Strain along [001] under uniaxial stress as a control on the volume per atom of Si2SnC (Fmm2)

We ask at which strain along [001] under uniaxial stress the volume per atom of Si2SnC (Fmm2) reaches 19.17 Å³, within 0.02 Å³, and answer this with PET-OMat-S calculations in UPET. No settings other than -1, 0, +1 and +2 % were considered in the runs.

The search opens with a run at 0 %, which gives 18.96 Å³.

The current value is too low, and the physics offers a clear guide here: stretching a crystal usually gives it more volume. Following this, the search turns to +1 %, where the value is 19.06 Å³.

A straight line through the last two runs reaches the target at about +2.1 %. The nearest available setting is +2 %, which gives 19.17 Å³.

This meets the target of 19.17 Å³ within the tolerance, which concludes the search after three runs.